Which of 12 crystals of three elements has an effective electron mass of 0.207 mₑ, within 0.020 mₑ? The effective electron mass is calculated with r2SCAN in the unnamed plane-wave code, one candidate at a time.

For each candidate, the minimum direct gap was obtained in earlier calculations. The values are collected here.

```
candidate  structure  minimum direct gap (eV)
Mg3ZnSe4       P-43m                      2.8
Al4Sb3As       P-43m                      1.3
WMoO6         P42_12                      0.8
YSc2N3         P-3m1                      1.1
AlGa3O6           R3                      4.4
LiAlS2         I-42d                      4.0
ScInO3           R3c                      3.5
Ga2InP3        I-4m2                      1.6
ZnCd3Te4        P3m1                      1.2
CaPbO3           R-3                      2.2
ZrSiO4         F-43m                      5.4
K2TeCl6        Fm-3m                      3.0
```

To pick the next candidate, we use a trend seen in earlier results for crystals of three elements: a larger minimum direct gap mostly comes with a larger effective electron mass.

First, ZnCd3Te4 is calculated, giving 0.101 mₑ.

The result is too low, so the search moves to a larger minimum direct gap. For Ga2InP3, with 1.6 eV, the value is 0.131 mₑ.

From a linear estimate based on the last two results, the target lies near a minimum direct gap of 2.6 eV. We take Mg3ZnSe4 (2.8 eV) and get 0.198 mₑ.

The search among the candidates therefore ends with this crystal, whose result lies within the tolerance.